**Finding the pressure that gives Cs2AuBiBr6 (P4/mmm) a chosen change in volume per atom**

The question is this. At which pressure does the change in volume per atom of Cs2AuBiBr6 (P4/mmm) reach -3.24 %, within 0.40 %? We answer it with calculations using WC in SIESTA 5.4.2. The available settings are limited to 1, 2, 3 and 4 GPa. Other settings cannot be computed.

The search begins at 4 GPa, and this run gives -10.68 %. The opening run, at one extreme of the settings, fell short of the target. Because of this, only settings on one side are left. We try 2 GPa next and obtain -6.21 %. A straight line through the last two runs reaches the target at about 0.7 GPa. The nearest available setting is 1 GPa, which gives -3.37 %. That is close enough to -3.24 %, and we can stop here.

All runs mentioned above are shown in the table below. Their order follows the order of the work.

| pressure (GPa) | change in volume (%) |
|---|---|
| 4 | -10.68 |
| 2 | -6.21 |
| 1 | -3.37 |